There are 15 crystals of space group Pm to choose from. The aim is a band gap of 2.88 eV, within 0.10 eV. Candidates are calculated one after the other with HSE06 in VASP. The structures used here come from an earlier relaxation with r2SCAN.

Each candidate is listed with its mean atomic mass, which is known beforehand.

| candidate | mean atomic mass (u) |
|---|---|
| TiSi2GeO8 | 25.39 |
| TaNb2PO10 | 39.84 |
| In3Tl5C6 | 102.74 |
| TaNbSe5 | 95.53 |
| ZrTi2Pb3O9 | 63.50 |
| Si3Ge12Sn | 67.16 |
| GaGeSnSb3Te8 | 117.65 |
| ZrTa3Si3Ge | 98.87 |
| TiSn2Pb3O9 | 70.06 |
| Nb2SnPb3O9 | 71.34 |
| AlIn7Sb2P6 | 78.76 |
| TaNbS5 | 62.02 |
| Cu3AgP4Se4 | 61.52 |
| ZnSnO2 | 54.02 |
| TaVO5 | 44.56 |

For crystals of space group Pm, earlier results indicate that the mean atomic mass and the band gap tend to move in opposite directions. This informs which candidate to try.

1. The first candidate is AlIn7Sb2P6. Its band gap comes out as 0.38 eV.
2. Too low. We move to a lower mean atomic mass and select TaNb2PO10, with 39.84 u. There the value is 2.89 eV.

With this result the target is met. The search ends here.